Runs with r2SCAN in VASP search for the biaxial strain in the (010) plane that brings the volume per atom of HfTiGe2O8 (C2/m) to 10.559 Å³, within 0.030 Å³. The available settings are -2, -1, 0, +1 and +2 %, and nothing in between can be run.

Run one: 0 %, giving 10.403 Å³. Because stretching a crystal usually gives it more volume, a value that is too low calls for a move toward +1 %. There the result is 10.549 Å³. Close enough to 10.559 Å³. The search stops after two runs.